### Screening of crystals with the wurtzite structure by minimum direct gap

Among 14 crystals with the wurtzite structure, a crystal with a minimum direct gap of 2.17 eV, to within 0.20 eV, was sought. Candidates were calculated one after another with WC, using FLEUR. Structural relaxation had been carried out separately, with PBE, prior to these calculations. For all candidates, the mean atomic mass was available beforehand. The values are listed below.

\begin{tabular}{lr}
\hline
candidate & mean atomic mass (u) \\
\hline
LiCl & 21.2 \\
ZnS & 48.7 \\
BN & 12.4 \\
GaP & 50.3 \\
SiC & 20.0 \\
GaN & 41.9 \\
ZnO & 40.7 \\
BP & 20.9 \\
InP & 72.9 \\
MgO & 20.2 \\
AlP & 29.0 \\
CdSe & 95.7 \\
ZnSe & 72.2 \\
CdS & 72.2 \\
\hline
\end{tabular}

For crystals with the wurtzite structure, previous results indicated that the mean atomic mass and the minimum direct gap mostly moved in opposite directions, those with a higher mean atomic mass having a smaller minimum direct gap. This informed the selection. The first candidate was GaN, whose minimum direct gap came out as 1.64 eV. As the value fell short of the target, the next candidate was ZnO, whose mean atomic mass was lower at 40.7 u. The result was 0.64 eV. Against the expected tendency, ZnO gave a value further from the target, so the mean atomic mass could not account for everything. Being too low, the result led to the choice of LiCl, a crystal with a lower mean atomic mass of 21.2 u, which yielded 5.77 eV. A straight line through the last two results put the target at a mean atomic mass of about 34.9 u. Of the candidates left, AlP came nearest, at 29.0 u, and it gave 2.27 eV. This crystal matched the target of 2.17 eV, and the search ended after four runs.